To find which of 11 films with (010) faces that contain arsenic has an ionisation energy of 4.88 eV, within 0.02 eV, we run PBE calculations in GPAW on one candidate at a time.

Earlier calculations give the band gap of each candidate:

| candidate | crystal structure | film | band gap (eV) |
|---|---|---|---|
| Al3Ga2Sb2As3(010) | Cm | 8.4 Å | 1.0 |
| In3SbAsP(010) | Cm | 4.4 Å | 1.4 |
| AlGa2As2P(010) | Imm2 | 4.0 Å | 1.9 |
| Ga5Sb2As3(010) | Cm | 6.3 Å | 0.3 |
| GaIn4As5(010) | Imm2 | 10.8 Å | 0.6 |
| B2AsN(010) | Cm | 4.2 Å | 0.5 |
| Ga2InAs3(010) | Imm2 | 18.7 Å | 0.5 |
| Al2GaAsP2(010) | Imm2 | 17.6 Å | 1.0 |
| Ga2In3As5(010) | Cm | 8.5 Å | 0.9 |
| AlIn4As5(010) | Cm | 4.3 Å | 1.6 |
| Al3AsP2(010) | Imm2 | 11.8 Å | 1.1 |

In earlier results for films with (010) faces that contain arsenic, the ionisation energy mostly rises with the band gap, so a larger band gap points to a higher ionisation energy. This guides our choice.

First comes Al3Ga2Sb2As3(010): 5.01 eV.

This lies above the target. A crystal with a smaller band gap comes next, namely Ga2In3As5(010) (0.9 eV), and the result is 4.93 eV.

Too high. We pick a crystal with a smaller band gap, GaIn4As5(010) (0.6 eV), and get 4.87 eV.

So this is the crystal we wanted, found after three runs.